### Target longitudinal speed of sound: candidates from crystals of space group R3m

We are looking for a crystal with a longitudinal speed of sound of 3.1 km/s, give or take 0.2 km/s, among 9 crystals of space group R3m. Each candidate is calculated in turn with PET-OMAD-S, using UPET 0.3.1. From earlier work, the mean nearest-neighbour distance of each candidate is as follows.

| candidate | mean nearest-neighbour distance (Å) |
|---|---|
| Zn3Cd3HgSe7 | 2.51 |
| MgHgS2 | 2.47 |
| Zr3CN | 2.26 |
| MgCdS2 | 2.46 |
| Sc2Al2GaN5 | 1.94 |
| SrAg4SbAs | 2.79 |
| Al2In3P4N | 2.31 |
| Al5B2As7 | 2.29 |
| Si4SnC5 | 1.91 |

Earlier results for crystals of space group R3m show that those with a larger mean nearest-neighbour distance mostly have a lower longitudinal speed of sound, which guides the choice here.

A first run on Al5B2As7 returns a longitudinal speed of sound of 5.8 km/s. Above target, hence a candidate with a larger mean nearest-neighbour distance: Zn3Cd3HgSe7, with 2.51 Å, giving 3.7 km/s. That is too high, so a crystal with a larger mean nearest-neighbour distance is next: SrAg4SbAs, whose mean nearest-neighbour distance is 2.79 Å. It gives 3.1 km/s. That matches the target of 3.1 km/s. Search closed after three runs.